## Finding the pressure at which Si5Ge3 (Cm) reaches a target volume per atom

The question is at which pressure the volume per atom of Si5Ge3 (Cm) reaches 20.8 Å³, within 0.1 Å³. We answer it with Tersoff calculations in LAMMPS. The settings we can actually compute are 0, 2, 4, 6 and 8 GPa, and no others.

Run one, at 0 GPa: 21.0 Å³. The value so far is too high. Since pressure lowers the volume per atom, the next setting to try is 2 GPa, and it gives 20.5 Å³. Between 0 GPa and 2 GPa, which are neighbours, the result passes through 20.8 Å³. Still, neither run is within the tolerance. We report 0 GPa as the closest, at 21.0 Å³. A straight line between the two points gives about 0.8 GPa for the target.